This section looks for the strain along [001] under uniaxial stress at which the transverse strain of Zr2CoCu (Pm) is −0.682 %, within 0.070 %. All runs use PBEsol in SIESTA 5.4.2. Calculations can be carried out only at the following settings: -1.5, -0.75, +0.75 and +1.5 %.

The search starts at −0.75 %, which gives 0.342 %.

So far the result is too high, and a crystal that is stretched in one direction usually shrinks across it. This points to +0.75 % as the next setting, which yields −0.356 %.

Drawing a straight line through the last two results points to about +1.45 %. At +1.5 %, the nearest setting available, the result is −0.686 %.

The search is complete, since this value is within the tolerance.

In order of execution, the runs discussed so far are summarized below.

\begin{tabular}{lr}
\hline
strain (\%) & transverse strain (\%) \\
\hline
-0.75 & 0.342 \\
0.75 & -0.356 \\
1.5 & -0.686 \\
\hline
\end{tabular}